Dependence of the density of AlP (zinc blende) on biaxial strain in the (001) plane

The search described here concerns the biaxial strain in the (001) plane at which the density of AlP (zinc blende) attains 2.33 g/cm³, allowing a deviation of 0.01 g/cm³. It relies on calculations with PBEsol, run in Quantum ESPRESSO. Calculations can be performed only at the following settings: -2, -1, 0, +1 and +2 %.

The search begins at -1 %, where the result is 2.38 g/cm³. The result so far is too high. The relation that stretching a crystal usually lowers its density determines the side on which the search continues, and the calculation at 0 % yields 2.36 g/cm³. Although the previous step moved toward the target, it fell short. The search continues further at +1 %, which yields 2.33 g/cm³. The result is therefore close enough to the target of 2.33 g/cm³, and the search ends after three runs.